# Finding the biaxial strain in the (111) plane that gives Ti (fcc) a chosen Drude plasma energy

PBEsol calculations in the unnamed plane-wave code are used to find the biaxial strain in the (111) plane at which the Drude plasma energy of Ti (fcc) equals 6.09 eV to within 0.01 eV. Runs are available at -0.8, 0, +0.8 and +1.6 % and at no other settings.

At +0.8 %, the starting point, the calculation yields 5.95 eV. This is too low. With a single run we cannot tell which direction to move, so a second run is made at +1.6 %. It gives 5.88 eV. A straight line through the last two runs reaches the target at about -0.80 %. The nearest available setting is -0.8 %, which gives 6.10 eV. With this result inside the tolerance, we stop after three runs.